The aim is to find the share of Ga replaced by Ge at which GaP (zinc blende) has a maximum gap near the Fermi level of 1.60 eV, within 0.08 eV. The maximum gap near the Fermi level is calculated with r2SCAN in VASP 6.6.1. The available settings are limited to 0, 6.25, 12.5 and 25 %.

At 12.5 %, the first run yields 0.81 eV. This is too low, and one run does not show in which direction to go, so a second run is made at 0 %. It gives 1.85 eV. Since the results at 0 % and 12.5 % bracket the target, a run at 6.25 % follows. It gives 1.45 eV. None of the available settings gives a result within the tolerance. The target 1.60 eV lies between the results of the neighbours 0 % and 6.25 %. The closer one is 6.25 %, at 1.45 eV. A linear estimate places the target at about 3.9 %.

The following table collects every run described above, ordered as they were carried out.

```
share replaced (%),max. gap near the Fermi level (eV)
12.5,0.81
0,1.85
6.25,1.45
```